Among 9 crystals of space group Fm-3m that contain oxygen, we looked for one with a transverse speed of sound of 3.879 km/s, within 0.060 km/s. The transverse speed of sound was calculated with PBEsol in VASP 6.6.1, candidate by candidate. The mean atomic mass did not need calculating. It was known for all candidates, as follows.

| candidate | mean atomic mass (u) |
|---|---|
| Ba2CaWO6 | 59.46 |
| K2TaSbO6 | 47.69 |
| Ba6GeSnO2 | 104.73 |
| RbLiTa2O6 | 55.03 |
| CsRbSb2O6 | 55.79 |
| LaScAl2O6 | 33.38 |
| Sr2NbAlO6 | 39.11 |
| Na2TaNbO6 | 41.58 |
| Sr2VAlO6 | 34.92 |

Among crystals of space group Fm-3m that contain oxygen, a higher mean atomic mass had mostly gone with a lower transverse speed of sound in earlier results. We used this to choose.

1. We started with RbLiTa2O6. It gave 4.114 km/s.
2. This was too high. We picked Ba2CaWO6, with a higher mean atomic mass of 59.46 u. The result was 3.158 km/s.
3. A straight line through the last two results put the target at a mean atomic mass of about 56.12 u. Of the crystals left, CsRbSb2O6 came nearest, with 55.79 u. It gave 3.852 km/s.

That result lay within the tolerance. This was the crystal looked for, found after three runs.